### Looking through crystals of space group P-3m1 that contain nitrogen for a given electronic permittivity

We look for an electronic permittivity of 4.7, to within 0.1, among 11 crystals of space group P-3m1 that contain nitrogen, calculating the candidates one by one with PBEsol in VASP. From earlier calculations, the band gap of each candidate is already known, and the table below lists these values.

```
candidate,band gap (eV)
CaBe2N2,1.83
Hf2CN4,2.46
Y2InN3,1.24
Zr2CN4,2.02
Ga2InN3,0.41
Ti2CN4,0.90
Sc2Ga3InN6,1.38
Be2CdN2,1.31
Sr2HN,1.73
MgBe2N2,4.01
SrCa2N2,1.62
```

To choose the next candidate, we rely on a trend seen in earlier results for crystals of space group P-3m1 that contain nitrogen: a larger band gap mostly comes with a lower electronic permittivity.

We start with Hf2CN4, which gives 6.5.

The result is above the target, so we pick a crystal with a larger band gap. MgBe2N2, at 4.01 eV, gives 4.7.

The value agrees with the target within the tolerance, and the search is complete after two runs.